A screen of films with (0001) faces for a chosen electron affinity

This search asks which of 11 films with (0001) faces reaches an electron affinity of 2.1 eV, within 0.1 eV. The electron affinity is computed for a single candidate at each step, with HSE06@PBE in GPAW. The crystal structures were relaxed beforehand with r2SCAN. The table below lists the band gap for every candidate, taken from earlier calculations.

| candidate | crystal structure | film | band gap (eV) |
|---|---|---|---|
| Ga2O3(0001) | R-3c | 6.7 Å | 4.729 |
| In2O3(0001) | R-3c | 7.4 Å | 2.960 |
| SiSn(0001) | P-6m2 | 13.9 Å, H-capped | 0.820 |
| LaCl3(0001) | P6_3/m | 8.7 Å | 6.548 |
| Na3Sb(0001) | P6_3/mmc | 9.5 Å | 1.110 |
| LuOF(0001) | R-3m | 6.2 Å | 6.068 |
| LaOF(0001) | R-3m | 13.4 Å | 5.923 |
| Lu2S3(0001) | R-3c | 12.0 Å | 3.417 |
| Si2Ge2Br(0001) | – | 13 Å, H-capped, Br at the surface | 1.072 |
| BeF2(0001) | P3_121 | 8.8 Å | 9.442 |
| Si3As3N(0001) | P6_3/m | 7.7 Å | 1.124 |

We let earlier results for films with (0001) faces guide the choice. In those, the ones with a larger band gap mostly have a smaller electron affinity. We start with In2O3(0001), whose electron affinity comes out as 4.7 eV. We need to come down, so we try a larger band gap: BeF2(0001) at 9.442 eV, which gives 2.1 eV. That meets the target of 2.1 eV, and this crystal is the one we were after.